We look for a maximum zone-centre phonon frequency without LO shift of 609 cm⁻¹, within 10 cm⁻¹, among 8 crystals of space group C2/m that contain oxygen. The candidates are calculated one after the other with r2SCAN, run in the unnamed code. Before we begin, it helps to see what is known. Earlier calculations give the following bulk moduli for the candidates.

| candidate | bulk modulus (GPa) |
|---|---|
| TiO2 | 200 |
| InAu7O4 | 80 |
| ScIn2Cu3O6 | 142 |
| InCu7O4 | 91 |
| Cs2CuAuO2 | 20 |
| ZnSnO3 | 139 |
| Li3Ag5O4 | 53 |
| Tl2CuAuO2 | 22 |

For crystals of space group C2/m that contain oxygen, earlier results suggest a pattern. Where the bulk modulus is higher, the maximum zone-centre phonon frequency without LO shift is mostly higher as well. We let this guide the search.

1. First in line is Li3Ag5O4. The calculated maximum zone-centre phonon frequency without LO shift is 864 cm⁻¹.
2. That is too high, so next we pick a crystal with a lower bulk modulus: Cs2CuAuO2, at 20 GPa. It gives 608 cm⁻¹.

That is close enough to 609 cm⁻¹, and the search ends with this crystal.